So here's the problem: for WMo3O12 (Pm), what strain along [100] under uniaxial stress gives an effective hole mass of 1.666 mₑ, to within 0.007 mₑ? We'll work it out with PBEsol calculations in CP2K. One thing to keep in mind: the structures were relaxed beforehand with a different method, rev-vdW-DF2. The set of possible runs is limited to -2.4, -1.2, 0, +1.2 and +2.4 %.

The first run, at 0 %, gives 1.719 mₑ. The result is too high. To find out which direction helps, we make a second run at +2.4 %, which comes out at 1.817 mₑ. A linear estimate from the last two points puts the target near −1.3 %. So we go to −1.2 %, the closest available setting, and get 1.695 mₑ. If we draw a straight line through the last two runs, it reaches the target at about −2.1 %. The nearest setting we can use is −2.4 %, and that gives 1.671 mₑ. That meets the target of 1.666 mₑ within the tolerance. The search took four runs in total.

For reference, here is every run in the order it was made.

```
strain (%)  hole mass (mₑ)
0                    1.719
2.4                  1.817
−1.2                 1.695
−2.4                 1.671
```